Calculations with SevenNet-l3i5 in SevenNet 0.13.0 are used to identify which of 11 crystals of three elements has a maximum zone-centre phonon frequency without LO shift of 365.63 cm⁻¹, within 10.00 cm⁻¹. The candidates are treated one at a time.

For each candidate, the bulk modulus has been obtained in earlier calculations. These values are as follows.

```
candidate  structure  bulk modulus (GPa)
AlCo6Mo        P-6m2               210.6
Ni3RuSi4          Pm               176.0
TiNbN2          P3m1               201.7
GdYTe2         P-6m2                58.8
LaWSb3          Pbcm                67.3
VWSi4           C2/m               206.3
Ni5SiAs       P4/mmm               172.0
AlInS3           R32                83.7
TaNbB2          Amm2               259.1
Mn4SeS3         P3m1                66.1
Mg2SnS3         Immm                59.3
```

Among crystals of three elements, a higher bulk modulus has mostly gone with a higher maximum zone-centre phonon frequency without LO shift in earlier results, and the search makes use of this.

The search begins with Ni5SiAs, which gives 291.52 cm⁻¹. This is too low, so a crystal with a higher bulk modulus is taken next: AlCo6Mo, whose bulk modulus is 210.6 GPa. It gives 361.34 cm⁻¹. Having reached the target after two runs, the search ends with this crystal.